Goal: find the biaxial strain in the (0001) plane at which CdPbTeSe (R3m) has a mean nearest-neighbour distance of 3.009 Å within 0.002 Å, using r2SCAN calculations in VASP 6.6.1. Sampling is restricted to 0, +1, +2 and +3 %, with nothing in between.

Starting at 0 % yields 2.987 Å. Next is +2 %, chosen because stretching a crystal usually moves its atoms apart and the value so far is too low. It gives 3.010 Å. The target of 3.009 Å is met within the tolerance, and the search is complete after two runs.